**Search among films that contain ruthenium for a specified maximum atomic spin moment**

The aim of this search is to identify, among 12 films that contain ruthenium, one whose maximum atomic spin moment equals 0.536 μB to within 0.090 μB. Each candidate was calculated individually with the unnamed code at the PBEsol level. Earlier calculations provide the density of states near the Fermi level for every candidate. These values are collected in the following table.

\begin{tabular}{lrrr}
\hline
candidate & crystal structure & film & DOS within 0.2 eV of the Fermi level (states/eV per atom) \\
\hline
Ni4Pt3Ru2(001) & – & 12 Å, Ru at the surface & 1.69 \\
Zn2AgRu(100) & – & 7 Å, Ag at the surface & 0.68 \\
FeCoRu(010) & – & 8 Å, Ru at the surface & 1.31 \\
TiRuO4(010) & Cmmm & 6.6 Å & 0.71 \\
CoRh2Ru(001) & – & 8 Å, Ru at the surface & 1.53 \\
LiZn2Ru(100) & – & 7 Å, Li at the surface & 0.62 \\
AlCo3Ru2(001) & – & 12 Å, Al at the surface & 1.34 \\
Al5CoRu4(110) & P4/mmm & 4.2 Å & 1.37 \\
Ta2CoRu(110) & P4/mmm & 6.4 Å & 0.82 \\
Fe3Ni5Ru2(101) & – & 10 Å, Ru at the surface & 1.22 \\
FeCo2Ru(001) & – & 8 Å, Ru at the surface & 1.08 \\
Al6CoNiRu4(010) & Cmmm & 6.2 Å & 0.75 \\
\hline
\end{tabular}

Among films that contain ruthenium, a higher density of states near the Fermi level has in earlier results mostly gone with a larger maximum atomic spin moment. The selection of candidates was guided accordingly.

1. We began with FeCoRu(010), obtaining a maximum atomic spin moment of 2.332 μB.
2. Since the result is too high, a candidate with a lower density of states near the Fermi level was selected, namely LiZn2Ru(100) (0.62 states/eV per atom), which gives 0.348 μB.
3. The last two results, connected by a straight line, point to a density of states near the Fermi level of around 0.69 states/eV per atom. Of those remaining, Zn2AgRu(100) lies nearest at 0.68 states/eV per atom and yields 0.729 μB.

After three runs, the search was stopped without a match. On the basis of the results obtained and the rule used to guide the search, the crystal sought should have a density of states near the Fermi level between 0.62 states/eV per atom and 0.68 states/eV per atom, but none of the untried candidates falls within this range. The closest value found was that of LiZn2Ru(100), at 0.348 μB.